# Finding the pressure that sets the minimum direct gap of LaAgO2 (R-3m)

At which pressure does the minimum direct gap of LaAgO2 (R-3m) reach 2.94 eV, within 0.01 eV? We answer this with PBEsol calculations in VASP. We can only run the calculations at 0, 2.5, 5 and 10 GPa.

We start at 0 GPa. The result is 2.97 eV.

After a first run at the end of the range that came out too high, only one direction is left. 2.5 GPa gives 2.94 eV. This is within the tolerance, so the search ends.